For Ru (hcp), we look for the biaxial strain in the (0001) plane at which the basal-plane product of resistivity and mean free path comes to 4.927 ×10⁻¹⁶ Ω m², allowing a deviation of 0.020 ×10⁻¹⁶ Ω m². Each run uses r2SCAN in the unnamed plane-wave code. Calculations are available only at the following settings: -3, -2, -1 and 0 %.

At 0 %, the first result is 5.146 ×10⁻¹⁶ Ω m².

Here the first result is too high, and it came from an extreme setting. That leaves settings on one side only. Taking -1 % next, we obtain 5.036 ×10⁻¹⁶ Ω m².

The linear estimate from the last two runs is about -2.0 %. Taking the nearest setting, -2 %, we find 4.918 ×10⁻¹⁶ Ω m².

That value lies close enough to the target of 4.927 ×10⁻¹⁶ Ω m², and the search stops after three runs.